For Si14GeSn (P-42m), the biaxial strain in the (001) plane required to bring the mean nearest-neighbour distance to 2.3836 Å, within 0.0020 Å, was established by a series of PBE calculations with VASP. Runs can be performed only at the settings -1.6, -0.8, 0, +0.8 and +1.6 %, and no intermediate values are accessible.

A first run at -1.6 % gave 2.3762 Å. The value obtained so far was too low. Since stretching a crystal usually moves its atoms apart, the search moved to -0.8 %, which gave 2.3838 Å. With this value, the target is reproduced within the tolerance, and the search was terminated. Exactly 2.3836 Å would be reached at approximately -0.821 %, as estimated by interpolation between the runs.